Dependence of the band gap of MgCdCl4 (single layer) on strain along the line at right angles to a shortest lattice vector under uniaxial stress

The aim is to find the strain along the line at right angles to a shortest lattice vector under uniaxial stress at which the band gap of MgCdCl4 (single layer) reaches 4.26 eV, within 0.01 eV. This is determined by calculations with PBEsol in VASP 6.6.1. Of all conceivable settings, runs are possible only at 0, +1, +2 and +4 %.

The search was started at +1 %, where a value of 4.22 eV was obtained.

As the result lies below the target and the trend is not yet known, a second point was calculated at 0 %, with the result 4.26 eV. The required value of 4.26 eV is reproduced within the tolerance. No further settings were tried.